I looked for the biaxial strain in the (0001) plane at which Si3N4 (P31c) has a minimum direct gap of 5.03 eV, allowing 0.03 eV either way, and used PBEsol in the unnamed code for every run. The settings are limited to -3.6, -2.4, -1.2 and 0 %, so any run has to use one of them.

I began with a run at 0 % and got 4.61 eV. My first run used a setting at one end of the available range, and its value was already too low. That left only the settings on one side, so I ran −1.2 % next, which gave 4.84 eV. A straight line through the last two runs reaches the target at about −2.2 %. The nearest setting available is −2.4 %, and it gave 5.05 eV. Since this lies within the tolerance, no further runs were needed. The search took three runs in total.